### Picking one of the crystals of space group R3m by its band gap

We want to find, among 9 crystals of space group R3m, one whose band gap is 0.9 eV to within 0.1 eV. Each candidate is calculated in turn with WC in Quantum ESPRESSO. The geometries were taken from an earlier relaxation with PBEsol.

For guidance, the table below gives the known mean atomic mass of each candidate.

```
candidate,mean atomic mass (u)
SnPb3Te4,156
ZrSiC2,36
In2SbN,91
GaBP2,36
MgScGaO4,29
Hg5Se2S3,126
NaNbO3,33
SnPb3Se4,132
NaAsCO,31
```

The choice is guided by a pattern seen in earlier results for crystals of space group R3m: a higher mean atomic mass mostly comes with a smaller band gap. A first calculation for NaNbO3 gives a band gap of 2.3 eV. Because the result is too high, we choose In2SbN next, whose mean atomic mass of 91 u is higher. Its value is 0.0 eV. Below target. A candidate with a lower mean atomic mass is taken: ZrSiC2, mean atomic mass = 36 u, giving 0.9 eV. This crystal meets the tolerance, and the search closes after three runs.